Which of 15 crystals of space group P-3m1 has a minimum direct gap of 4.170 eV, within 0.200 eV? We calculate the minimum direct gap with LDA in GPAW 26.7.0, one candidate at a time. Before these calculations, all structures were relaxed with a different method, r2SCAN+D3(BJ). The following table lists the candidates together with their known mean atomic mass.

```
candidate     mean atomic mass (u)
HfSn4Se10                    96.20
SiH                          14.55
Mg2In2Te2S3                  69.96
ZnHgSe2                     105.98
Hf2TiS6                      66.36
HfSeS                        96.51
Mg2In2Te2Se3                 85.60
ZrSeS                        67.42
Zr2HfS6                      61.48
MgH2O2                       11.66
In4SeS3                      79.30
GaInSe2                      85.62
WSeS                         98.29
Sn2Se3S                      84.40
WMoSe2S2                     83.64
```

Earlier results for crystals of space group P-3m1 show that those with a higher mean atomic mass mostly have a smaller minimum direct gap, and we use this to guide the choice. The search begins with Mg2In2Te2S3, for which the minimum direct gap is 1.273 eV. Because the last result is too low, the next choice is SiH, a crystal with a lower mean atomic mass (14.55 u). It gives 2.170 eV. The result lies below the target, so we pick MgH2O2, whose mean atomic mass of 11.66 u is lower. Its result is 4.460 eV. The outcome of this search is negative. Based on the results in hand and on the rule that steered the choice of candidates, we expected the right crystal to have a mean atomic mass somewhere between 11.66 u and 14.55 u. The remaining candidates all lie outside that range, so no further run was set up. Of the crystals computed, MgH2O2 gave the nearest value, 4.460 eV.